### Search among crystals of space group P-43m for a specified elastic constant C12

An elastic constant C12 of 57.58 GPa, to within 0.60 GPa, is sought among 9 crystals of space group P-43m. One candidate at a time is calculated with PET-OMat-S in UPET 0.3.1.

For each candidate, the mean nearest-neighbour distance from earlier calculations is given in the table below.

```
candidate  mean nearest-neighbour distance (Å)
In4Sb3As                                2.7776
Mg3Cu3Sb4                               2.6917
Al4Sb3As                                2.5932
Hg4TeSe3                                2.7462
Be4SeS3                                 2.1354
Na3SrYSe4                               2.8549
Mg3Ag2Te4                               2.8422
Ga4Sb3As                                2.5964
Mg3Ag2S4                                2.5441
```

For crystals of space group P-43m, a lower elastic constant C12 has mostly been found together with a larger mean nearest-neighbour distance in earlier results, and candidates are chosen on this basis.

The first candidate is Mg3Ag2S4, and its elastic constant C12 comes out as 42.17 GPa.

As the value lies below the target, Be4SeS3 is selected, having a smaller mean nearest-neighbour distance of 2.1354 Å. It gives 57.92 GPa.

This is the crystal that was sought, and the search ends after two runs.